This entry tracks the search for the strain along [010] under uniaxial stress that brings the uniaxial stress of Li2NbBiO6 (Amm2) to 1.03 GPa, within 0.10 GPa, using PBE calculations in VASP 6.6.1. Runs exist for -3, -1.5, +1.5 and +3 % and for no other settings.

The first run, at -3 %, gives -2.20 GPa. So far the result is too low. We know that more stretching needs more tensile stress, so the search moves to -1.5 %. That run gives -0.99 GPa.

The last two points, joined by a straight line, hit the target at about +1.0 %. At +1.5 %, the nearest setting on offer, the result is 0.79 GPa. That moved toward the target but fell short, so we continue to +3 % and get 1.40 GPa. No setting hits the target of 1.03 GPa. The results for +1.5 % and +3 %, which are neighbours, lie on either side of it, but neither is within the tolerance. The closer of the two is +1.5 %, with 0.79 GPa. A straight line between the two results reaches the target at about +2.1 %.